To find a crystal with a minimum direct gap of 0.8 eV within 0.1 eV among 13 crystals that contain gallium, candidates are calculated one after another with PBEsol in VASP. The following table collects the volume per atom of each candidate from earlier calculations.

| candidate | volume per atom (Å³) |
|---|---|
| Al3Ga2P5 (C2) | 20.33 |
| Al7Ga2As6P3 (Cm) | 22.01 |
| Ga3AlAs4 (I-42m) | 22.75 |
| Al3GaSb2As2 (Pm) | 25.88 |
| Al2GaBiAs2 (I-4m2) | 25.59 |
| Ga3In2As3P2 (Imm2) | 23.70 |
| LiGaO2 (P4/mmm) | 8.35 |
| AlGa2AsN4 (Pm) | 11.80 |
| GaCuW2O8 (P2) | 10.67 |
| AlGaInAs3 (P3m1) | 24.58 |
| GaInCu2O4 (R-3m) | 12.30 |
| GaNO4 (I-4) | 11.07 |
| NbGaF8 (Cmmm) | 13.07 |

For crystals that contain gallium, earlier results link a larger volume per atom with a smaller minimum direct gap in most cases, which indicates where to look next. The search opens with Al2GaBiAs2, at 0.2 eV. A value that is too low calls for a smaller volume per atom, so Ga3AlAs4, whose volume per atom is 22.75 Å³, is calculated next, giving 0.8 eV. Ga3AlAs4 meets the target with 0.8 eV, after two runs.